Search over share of Bi replaced by Y for the volume per atom of Bi2SeO2 (I4/mmm)

At which share of Bi replaced by Y does Bi2SeO2 (I4/mmm) reach a volume per atom of 17.387 Å³, within 0.050 Å³? Runs with PBEsol in the unnamed plane-wave code answer this. We can compute at 0, 25, 50, 75 and 100 %, and at no setting in between.

The first calculation, at 50 %, returns 17.589 Å³. The value is above target. To find the direction, a second run at 100 % gives 17.160 Å³. The last two runs put the target at about 74 % on a straight line. The closest setting, 75 %, gives 17.366 Å³. This is within tolerance of the target, so the search ends.